Which strain along [001] under uniaxial stress gives LiCuB2C2 (Imm2) a mean nearest-neighbour distance of 1.7570 Å, within 0.0004 Å? Calculations with PET-OMAD-S in UPET will tell us. Before guessing, remember that the setting can only be -0.8, 0, +0.8 and +1.6 %, because those are the runs we are able to do.

First we try +0.8 %, which gives 1.7541 Å. Here is the reasoning. The value is too low, and stretching a crystal usually moves its atoms apart. Following that, we pick +1.6 % and get 1.7571 Å. That is within the tolerance, so we stop.